The question is which of 8 crystals that contain silver has a formation energy of -0.44 eV/atom, within 0.02 eV/atom. We calculate the formation energy with revPBE in SIESTA, one candidate at a time. The following table lists the mean atomic mass of each candidate, known before the search.

```
candidate    structure  mean atomic mass (u)
Ni3Cu2AgGe2       Pmm2                  69.5
Al3NiAg           P3m1                  49.5
LiAg         CsCl type                  57.4
AgPdSn8           C222                 116.4
ScAlAg2O4        P-3m1                  44.0
LiAg3         P6_3/mmc                  82.6
Cu3AgCl4         P-43m                  55.0
InAg6Sn         P4/mmm                 110.1
```

A useful guide comes from earlier results for crystals that contain silver: where the mean atomic mass is higher, the formation energy is mostly higher as well. The search begins with InAg6Sn, with a formation energy of 0.00 eV/atom. The target lies lower, so we went to a crystal with a lower mean atomic mass: LiAg3, at 82.6 u, which gives -0.14 eV/atom. Since the value is too high, we picked Ni3Cu2AgGe2, which has a lower mean atomic mass of 69.5 u. The result is 0.01 eV/atom. The result for Ni3Cu2AgGe2 moved away from the target, against the rule of thumb, so the mean atomic mass is not all that counts. Since the value is too high, we picked Cu3AgCl4, which has a lower mean atomic mass of 55.0 u. The result is -0.45 eV/atom. This crystal meets the target within the tolerance, so no further candidates were needed after four runs.